## Finding the biaxial strain in the (0001) plane at which ZrS2 (CdI2 type) reaches a target band gap

In this protocol the biaxial strain in the (0001) plane is varied until the band gap of ZrS2 (CdI2 type), calculated with LDA in GPAW 26.7.0, matches 0.210 eV within 0.020 eV. The setup permits computations at -4.5, -3, -1.5 and 0 %, and no further settings are included in the series.

We begin at 0 %, where the calculation yields 0.458 eV. With the first run placed at the outermost setting and its result above the target, every remaining candidate lies on one side. The next step is −1.5 %, and it gives 0.346 eV. Fitting a straight line to the last two results suggests a setting of about −3.3 %. The run at −3 %, which is closest to this estimate, gives 0.218 eV. That is close enough to the target, so the search stops at this point, having taken three runs.